Goal: find a crystal among 11 crystals that contain tungsten with a density of states near the Fermi level of 0.67 states/eV per atom ± 0.01 states/eV per atom. Each candidate gets its own PBE run in Quantum ESPRESSO 7.5.

From earlier calculations, the mean nearest-neighbour distance of each candidate is already known:

```
candidate          mean nearest-neighbour distance (Å)
Zr2Nb2WC5 (R-3m)                                  2.26
WMoN2 (P-3m1)                                     2.18
AgIrW2 (Pmm2)                                     2.78
AlCoIrW (P4mm)                                    2.55
Sr2CuWSe6 (Fm-3m)                                 2.71
TaW3 (Ama2)                                       2.63
WMo3N4 (P2/m)                                     2.18
W3Mo5 (Im-3m)                                     2.74
NbW2Mo (Imm2)                                     2.76
TiW (Cmmm)                                        2.74
WMoSiC (Pmm2)                                     2.29
```

Earlier results for crystals that contain tungsten show that those with a larger mean nearest-neighbour distance mostly have a higher density of states near the Fermi level as well. That guides which candidate to try.

1. AlCoIrW goes first and comes out at 0.42 states/eV per atom.
2. Too low. Going to a larger mean nearest-neighbour distance, I picked NbW2Mo (2.76 Å), which gives 0.43 states/eV per atom.
3. That's too low, so next is a crystal with a larger mean nearest-neighbour distance: AgIrW2, at 2.78 Å. It gives 0.67 states/eV per atom.

This crystal fits the target of 0.67 states/eV per atom. The search ends here.